This search looks among 11 crystals that contain tantalum for a minimum direct gap of 1.06 eV within 0.10 eV. Each candidate is calculated in turn with PBE in VASP 6.6.1.

From earlier calculations, formation energy is already known for each candidate:

```
candidate     structure  formation energy (eV/atom)
Ta2O5              C2/c                      -2.846
Sr2Ta2O7          Fd-3m                      -3.019
Li3TaO4          Pmn2_1                      -2.513
YScTa2O8             C2                      -3.199
ScTa2AlO8           I-4                      -2.975
TaAgS3              R3c                      -0.537
Ta2Sn2O7          Fd-3m                      -2.233
TaAu3Se3S           R3m                      -0.353
Ta2Sn2Pb4O13       Imm2                      -1.962
KLiTa2O6            R3m                      -2.653
Ta4AgBiO12          P-1                      -2.323
```

For crystals that contain tantalum, earlier results indicate that minimum direct gap mostly falls where formation energy is higher. The search uses this to pick candidates.

The search begins with Sr2Ta2O7, which gives 1.64 eV. Too high. Next is KLiTa2O6, whose formation energy of -2.653 eV/atom is higher, with a result of 2.68 eV. Against the rule of thumb, KLiTa2O6 lands further from the target, which shows that formation energy alone does not decide. The search continues. Since the result is too high, Ta2Sn2Pb4O13 is chosen next for its higher formation energy of -1.962 eV/atom, and it gives 1.87 eV. Since the result is above the target, TaAgS3 is chosen next for its higher formation energy of -0.537 eV/atom. Its result is 1.05 eV. This crystal is the one that was looked for, and the search ends here.